At which pressure does Na4IrO4 (I4/m) reach a mean nearest-neighbour distance of 2.0631 Å, within 0.0020 Å? We answer that by running PBEsol calculations in VASP. Keep in mind that the choices are 0, 5, 10 and 15 GPa. We can't do a run at any other setting.

The first run, at 0 GPa, gives 2.0835 Å.

The value so far is too high, and we know that pressure usually brings the atoms closer together. That points us to 5 GPa, which gives 2.0644 Å. This is close enough to 2.0631 Å, within the tolerance, so the search is done after two runs.